## Finding the biaxial strain in the (0001) plane at which WMoN2 (P6_3/mmc) reaches a given mean nearest-neighbour distance

We want to find the biaxial strain in the (0001) plane that brings the mean nearest-neighbour distance of WMoN2 (P6_3/mmc) to 2.1931 Å, with a tolerance of 0.0010 Å, using PET-OMat-S calculations in UPET. We are restricted to the settings -1.5, -0.75, 0, +0.75 and +1.5 %, and no other runs can be performed.

A first calculation at 0 % yields 2.1822 Å. So far the value is too low. Since stretching a crystal usually moves its atoms apart, the next setting should lie on the side that corrects this, and we therefore try +1.5 %, which gives 2.1932 Å. That is close enough to 2.1931 Å to meet the tolerance, and the search is therefore finished. To hit 2.1931 Å exactly, interpolation between the runs suggests a setting of about +1.486 %.